For Co2Ni3Si10 (Immm), we look for the biaxial strain in the (001) plane that brings the density to 4.79 g/cm³, within 0.01 g/cm³. Each setting is calculated with PET-OMat-S, using UPET. Only the following settings can be run: -2, -1, 0, +1 and +2 %.

Starting at 0 %, the value comes out as 4.89 g/cm³.
The value so far is too high. Since stretching a crystal usually lowers its density, the next setting should lie on the side that corrects this, so the next run uses +2 %. It gives 4.79 g/cm³.
Since this lies within the tolerance, the setting is accepted and the search ends.